### The ionisation energy of films that contain sulfur: a screening study

Calculations with HSE06@PBE in GPAW 26.7.0 are made one candidate at a time to find which of 8 films that contain sulfur has an ionisation energy of 7.13 eV, within 0.04 eV. The crystal structures had been relaxed beforehand with PBE. Previously calculated values of band gap are as follows.

| candidate | crystal structure | film | band gap (eV) |
|---|---|---|---|
| Zn3HgS4(010) | Cm | 7.9 Å | 2.9 |
| MgZnSeS(11-20) | P3m1 | 4.0 Å | 4.1 |
| BeCd2Se2S(010) | Imm2 | 18.4 Å | 2.0 |
| Na4SnS4(001) | P-42_1c | 3.5 Å | 3.1 |
| Mg4ZnS5(100) | C2/m | 15.9 Å | 2.3 |
| MgHg2SeS2(11-20) | P3m1 | 4.3 Å | 3.1 |
| ZnHgS2(11-20) | R3m | 6.0 Å | 2.4 |
| Bi2SO2(101) | I4/mmm | 11.1 Å | 2.5 |

Earlier results for films that contain sulfur show that a larger band gap mostly comes with a higher ionisation energy. This trend guides the choice of candidates.

1. Candidate 1 is ZnHgS2(11-20), and the result is 6.59 eV.
2. With the result too low, the search turns to a larger band gap. Na4SnS4(001), with 3.1 eV, gives 6.39 eV.
3. Contrary to expectation, Na4SnS4(001) gave a result further from the target, so the band gap is not the sole determinant. The search proceeds. Since the value falls short of the target, a crystal with a larger band gap is chosen next. This is MgZnSeS(11-20), at 4.1 eV, which gives 7.14 eV.

This crystal therefore meets the criterion, and the search stops after three runs.